Which of 14 crystals of space group R3 has a band gap of 3.335 eV, within 0.200 eV? We calculate the band gap for one candidate at a time, with PBE in CP2K 2026.2. All structures are first relaxed with PBEsol. Only then do we compute the values.

For all candidates the mean atomic mass is known in advance. Here it is:

```
candidate  mean atomic mass (u)
Na2WGeSe6                    78
TiFe2BiO6                    46
ScAlIn2O6                    40
ScGa3O6                      35
Si7C                         26
TaNbAg2O6                    59
Sc3AlO6                      26
Sc3InO6                      35
Pd3TeO6                      54
KNaSb2O6                     40
Lu2AlGaO6                    54
Al3Pd4Ge                     72
W2MoN3                       84
Sc3GaO6                      30
```

The choice follows a trend from earlier results for crystals of space group R3: a higher mean atomic mass mostly comes with a smaller band gap.

The search begins with Sc3AlO6, at a band gap of 4.418 eV.

This is too high. So we pick a crystal with a higher mean atomic mass: ScGa3O6, with 35 u. It gives 3.321 eV.

This crystal fits the target of 3.335 eV. We end the search here.